Locating the pressure at which Li3Ag2F5 (I4/mmm) attains a given lattice parameter a

At which pressure does the lattice parameter a of Li3Ag2F5 (I4/mmm) come to 2.834 Å, to within 0.004 Å? This question is addressed through LDA calculations carried out in SIESTA 5.4.2. Runs are possible at 0, 1.5, 3, 4.5 and 6 GPa and at no other settings.

The initial run was made at 0 GPa and produced 2.924 Å. The value obtained so far is too high. Since pressure usually shortens the lattice parameters, the next run was made at 3 GPa, which gives 2.875 Å.

A straight line through the last two runs reaches the target at about 5.5 GPa. The nearest available setting is 6 GPa, which gave 2.836 Å. This lies within the tolerance of the target, and the search is concluded after three runs.

A summary of every run described above follows, listed in the order in which the runs were completed.

| pressure (GPa) | a (Å) |
|---|---|
| 0 | 2.924 |
| 3 | 2.875 |
| 6 | 2.836 |